The mean nearest-neighbour distance of P (R-3m) should come to 2.305 Å, within 0.002 Å. The biaxial strain in the (0001) plane that achieves this is sought with rev-vdW-DF2 in VASP. The available settings are -3, -2, -1 and 0 %, and nothing in between can be run.

Run one: 0 %, giving 2.317 Å. Current value: too high. It is known that stretching a crystal usually moves its atoms apart. Accordingly, -1 % comes next and gives 2.306 Å. This lies within the tolerance. Done in two runs.